The task is to find the pressure at which AuSbPBr (P3m1) has a lattice parameter c of 17.5977 Å, to within 0.0090 Å. Each run uses r2SCAN+D4 in VASP 6.6.1. Runs can only be done at 0, 0.5, 1 and 2 GPa. Nothing in between is available.

We start at 0.5 GPa and obtain 17.7199 Å. The value so far is too high. Since pressure usually shortens the lattice parameters, the next run moves to 2 GPa, which gives 17.6012 Å. That is close enough to the target of 17.5977 Å, so the search stops here after two runs.